At which pressure does the density of K2S (antifluorite) reach 2.302 g/cm³, within 0.020 g/cm³? PBE+D3 calculations in SIESTA 5.4.2 answer this. Only the settings 0, 2, 4, 6 and 8 GPa can be computed.

A first calculation at 0 GPa returns 1.815 g/cm³. It is known that pressure raises the density. The value so far is too low, so the search continues with 4 GPa, which yields 2.099 g/cm³. By a linear estimate the target lies at about 6.9 GPa. The run at 6 GPa, the nearest setting, gives 2.207 g/cm³. A straight line through the last two runs reaches the target at about 7.8 GPa. The nearest available setting, 8 GPa, gives 2.304 g/cm³. That result meets the target of 2.302 g/cm³ within the tolerance. The search stops after four runs.

The complete list of runs, in the sequence they were carried out, is given here.

| pressure (GPa) | density (g/cm³) |
|---|---|
| 0 | 1.815 |
| 4 | 2.099 |
| 6 | 2.207 |
| 8 | 2.304 |